**Finding the biaxial strain in the (001) plane that gives SnO2 (rutile) a chosen minimum direct gap**

Problem: find the biaxial strain in the (001) plane for which the calculated minimum direct gap of SnO2 (rutile) lies within 0.020 eV of 2.575 eV. Method: G0W0@PBE, in VASP. The structures were not relaxed with the same method: that step was done earlier with PBEsol. Only the following settings are available for runs: -3, -2, -1 and 0 %.

We begin at 0 % and obtain 2.288 eV. An initial calculation at the limit of the range gave a value below the target. Only settings in one direction are therefore left, and -1 % follows with 2.446 eV. From a straight line through the last two points we estimate -1.8 %. The closest setting available is -2 %, giving 2.571 eV. We have reached the target of 2.575 eV within the tolerance, which ends the search.